The task is to find the biaxial strain in the (0001) plane at which PtWS4 (P-6m2) has an in-plane stress of 1.883 GPa, to within 0.300 GPa. The in-plane stress is calculated with PBE+D3(BJ) in GPAW. Only the settings -2, -1, +1 and +2 % are available for the runs, so the answer has to be one of these.

The first run, at -2 %, gives -3.334 GPa.

The value so far is too low. Since more stretching needs more tensile stress, the next setting to try is +1 %, which gives 1.822 GPa.

This meets the target of 1.883 GPa within the tolerance, and the search ends.